## Finding the pressure that gives InGeSbTe4 (I-4m2) a chosen change in volume per atom

At what pressure does the change in volume per atom of InGeSbTe4 (I-4m2) reach -11.4 %, to within 0.5 %? We answer this with calculations using r2SCAN in the unnamed plane-wave code. Only the settings 2, 4, 6 and 8 GPa are open to calculation, and no values in between can be tried.

At 8 GPa, the starting point, the result is -12.4 %. Starting at an end of the range gave a value that was too low. That leaves a single direction to search in, and the next choice is 4 GPa. It yields -7.2 %.

With the target between the values at 4 GPa and 8 GPa, the next setting is 6 GPa. There we find -10.0 %. Here the search cannot succeed. The target of -11.4 % falls between the results for the adjacent settings 6 GPa and 8 GPa, and neither is within the tolerance. The nearer result belongs to 8 GPa and is -12.4 %. A straight-line estimate puts the target at about 7.2 GPa.